The task is to find the pressure at which the lattice parameter c of Co4Si3Ge (R3) reaches 7.63 Å, within 0.01 Å. We answer this with AM05 calculations in Quantum ESPRESSO. You can pick from 0, 1.5, 3 and 4.5 GPa, and no other settings are possible for the runs.

Our starting point is 0 GPa, with a result of 7.68 Å. It helps to remember that pressure usually shortens the lattice parameters. Our value is too high, so 3 GPa is the next setting on the right side, and it gives 7.65 Å. The linear estimate from the last two runs is about 5.0 GPa. At 4.5 GPa, the nearest available setting, we get 7.63 Å. This value is close enough to the target, and we stop after three runs.